Target: a band gap of 0.905 eV within 0.200 eV, among 13 crystals that contain lithium. Each candidate was calculated individually with PBE+D3(BJ) using CP2K. Atomic positions and cell parameters were taken from earlier relaxations with PBEsol.

The candidates and their known values of mean atomic mass are given in the table below.

\begin{tabular}{lrr}
\hline
candidate & structure & mean atomic mass (u) \\
\hline
Sr2Li2TeC & Pmn2\_1 & 54.79 \\
LiAgF4 & P2\_1/c & 31.80 \\
LiCdAg2 & P4/mmm & 83.77 \\
LiAgTe & half-Heusler & 80.80 \\
LiAg7O4 & C2/m & 68.84 \\
LiCdAg2 & Heusler & 83.77 \\
CaLiGeHO4 & P2\_1 & 23.08 \\
Na2LiS3 & Amm2 & 24.85 \\
NaLiSb2F12 & R-3m & 31.34 \\
LiAlAg2 & Heusler & 62.42 \\
Li2Mg2PN & R3m & 17.91 \\
LiAgSb2F12 & R-3m & 36.64 \\
LiInAg2 & Heusler & 84.38 \\
\hline
\end{tabular}

Among crystals that contain lithium, a higher mean atomic mass has mostly gone with a smaller band gap in earlier results, and the selection was made accordingly.

The calculation for LiAlAg2, taken first, yields 0.000 eV.

Too low. Moving to a lower mean atomic mass, the next candidate is Sr2Li2TeC (54.79 u), which yields 0.708 eV.

This crystal is the one sought, and the search ends after two runs.